The question is which of 10 crystals of three elements has a maximum zone-centre phonon frequency without LO shift of 409 cm⁻¹, within 9 cm⁻¹. The maximum zone-centre phonon frequency without LO shift is calculated with SevenNet-0 in SevenNet 0.13.0, one candidate after the other. The following table gives the known mean nearest-neighbour distance of the candidates. All values are from earlier calculations.

```
candidate  structure  mean nearest-neighbour distance (Å)
NiPtGe3         P3m1                                 2.50
VAlS4           Cmmm                                 2.33
Fe4Si3Sn          R3                                 2.34
TaNb3S8         P2/m                                 2.40
Zr3Hf2N5      I4/mmm                                 2.26
Fe2Co3Ni          Cm                                 2.39
ThOs2Si2      I4/mmm                                 2.58
Al3CuAg         P3m1                                 2.54
Zr6Ga2Pt       P-62m                                 2.83
NiPt3Si4      Cmc2_1                                 2.39
```

Earlier results for crystals of three elements show that those with a larger mean nearest-neighbour distance mostly have a lower maximum zone-centre phonon frequency without LO shift. This guides the choice.

First we calculate NiPt3Si4. The maximum zone-centre phonon frequency without LO shift is 354 cm⁻¹.

The result is below the target. Next is Zr3Hf2N5, whose mean nearest-neighbour distance is smaller, at 2.26 Å. It gives 440 cm⁻¹.

Linear estimate: a mean nearest-neighbour distance of about 2.31 Å. Nearest remaining candidate: VAlS4 (2.33 Å). Result: 406 cm⁻¹.

This is the crystal the search looked for.